The question was which of 14 crystals of three elements had a transverse speed of sound of 3.347 km/s, within 0.050 km/s. The transverse speed of sound was calculated for one candidate at a time with PET-OMAD-S in UPET.

The mean nearest-neighbour distance of each candidate, known from earlier calculations, was as follows.

```
candidate  structure  mean nearest-neighbour distance (Å)
TaPdSi          Pnma                               2.4836
GaAlN2        Pmn2_1                               1.9095
Zn3CdS4         P3m1                               2.3392
Cd3SnS4        Pm-3m                               2.7361
HfTi3C4        P-43m                               2.0513
Y4As3P         Pm-3m                               2.8586
LiBeAs        P4/nmm                               2.4180
B4Sb3As        P-43m                               2.1687
Zr3HfGa2        Fmm2                               2.7841
Li6MgCl8       Fm-3m                               2.5126
Y4BiAs3        Pm-3m                               2.9447
Al5InP6           Cm                               2.3764
Ca2SbCl         P3m1                               2.8605
Lu3InN4       I4/mmm                               2.3148
```

For crystals of three elements, earlier results indicated that the transverse speed of sound was mostly lower where the mean nearest-neighbour distance was larger. This rule guided the search. LiBeAs was calculated first. Its transverse speed of sound was 3.159 km/s. Since the value fell short of the target, the next candidate was Lu3InN4, with a smaller mean nearest-neighbour distance of 2.3148 Å. Its result was 3.316 km/s. As this crystal met the target of 3.347 km/s, it was taken as the result of the search.